The question is which pressure gives H2SeO3 (P1) a band gap of 6.5 eV, within 0.1 eV. It is answered by calculations with GLLB-SC, carried out in GPAW 26.7.0. Before these calculations, the crystal structures were relaxed with r2SCAN+D3(BJ). Calculations are available only at the following settings: 0, 2, 4 and 6 GPa.

The first setting tried is 4 GPa, and the value there is 6.7 eV. This is too high, and one run does not show which way to move, so a second run is made at 2 GPa. It gives 6.9 eV. Drawing a straight line through the last two results gives about 6.0 GPa for the target. The run is made at 6 GPa, the nearest available setting, and yields 6.5 eV. This is within the tolerance, and the search ends after three runs.